The aim is to find the strain along [001] under uniaxial stress at which the band gap of AlB2AsP2 (I-4m2) reaches 0.84 eV, to within 0.01 eV. This is answered with r2SCAN+D4 calculations in VASP 6.6.1. The available runs are restricted to 0, +0.5, +1 and +1.5 %.

A first calculation at 0 % returns 0.87 eV. The first run was made at one end of the range of settings, and its value came out too high. Only settings on one side of it therefore remain, so +1 % was run next, giving 0.80 eV. The last two points, joined by a straight line, meet the target at around +0.43 %. Taking the nearest available setting, +0.5 %, the result is 0.84 eV. With this the target of 0.84 eV is met to within tolerance, and no further runs are needed.